We look for a crystal among 11 crystals of space group P3m1 that contain arsenic whose lattice parameter a is 3.954 Å, to within 0.010 Å. Each candidate is calculated separately with PET-OMAD-S+D3(BJ), using UPET 0.3.1.

For every candidate, the mean atomic mass is known beforehand. It is given in the following table.

<table>
<tr><th>candidate</th><th>mean atomic mass (u)</th></tr>
<tr><td>Al2BAs3</td><td>48</td></tr>
<tr><td>Al2AsP</td><td>40</td></tr>
<tr><td>AlGa2As2P</td><td>58</td></tr>
<tr><td>Ga6As5P</td><td>69</td></tr>
<tr><td>Ga2AsP</td><td>61</td></tr>
<tr><td>Ga2InAs2P</td><td>73</td></tr>
<tr><td>Al2InAs3</td><td>66</td></tr>
<tr><td>GaInAsN</td><td>68</td></tr>
<tr><td>In2AsP</td><td>84</td></tr>
<tr><td>B3Sb2As</td><td>58</td></tr>
<tr><td>GaAlAs2</td><td>62</td></tr>
</table>

Previous results for crystals of space group P3m1 that contain arsenic suggest a rule we can use here: a higher mean atomic mass mostly comes with a larger lattice parameter a. We pick candidates accordingly.

1. For AlGa2As2P, the first candidate, the lattice parameter a is 3.918 Å.
2. Too low. The next candidate should have a higher mean atomic mass, so we take Ga2AsP, whose mean atomic mass is 61 u. Result: 3.872 Å.
3. The result for Ga2AsP moved away from the target, against the rule of thumb. So the mean atomic mass is not all that counts. We continue the search. We are below the target and go to a higher mean atomic mass: the calculation for Al2InAs3, with a mean atomic mass of 66 u, yields 4.066 Å.
4. Linear estimate from the last two points: a mean atomic mass of about 63 u. The closest remaining candidate is GaAlAs2, at 62 u, and it yields 3.957 Å.

This crystal is therefore the one we were looking for, and the search ends after four runs.